We search 10 crystals that contain lanthanum for a band gap of 0.706 eV, within 0.100 eV. The calculations use r2SCAN in VASP 6.6.1. One candidate is done at a time.

Each candidate has a known volume per atom from earlier work. The values are these:

| candidate | structure | volume per atom (Å³) |
|---|---|---|
| La2MgWO6 | R-3 | 12.5 |
| La2ScAlO6 | Fm-3m | 12.0 |
| La2TaN3O | Immm | 14.9 |
| LaNi2 | cubic Laves | 16.3 |
| La4AsN3 | Pm-3m | 21.8 |
| LaAg | CsCl type | 27.7 |
| NaLaSn2O6 | P4/mmm | 13.2 |
| LaOs2Si2 | I4/mmm | 18.0 |
| CaLaAuSi3 | Amm2 | 22.0 |
| La2MgInAg4 | P4/mmm | 23.5 |

Earlier results for crystals that contain lanthanum show a trend. Those with a larger volume per atom mostly have a smaller band gap. This guides the choice. Start with LaAg. Result: 0.000 eV. The value falls short. The choice moves to a smaller volume per atom: La2MgInAg4, at 23.5 Å³. It gives 0.000 eV. Too low. Next comes a crystal with a smaller volume per atom, La4AsN3 (21.8 Å³). Result: 0.208 eV. Draw a straight line through the last two results. The target falls at a volume per atom of roughly 17.7 Å³. Next: LaOs2Si2, with 18.0 Å³. It gives 0.000 eV. With LaOs2Si2 the result got worse, not better. So the volume per atom is not the whole story. The search continues. Since the result is too low, the next candidate has a smaller volume per atom. This is La2TaN3O, with 14.9 Å³. Its result: 0.664 eV. The result is within the tolerance. The search ends with this crystal.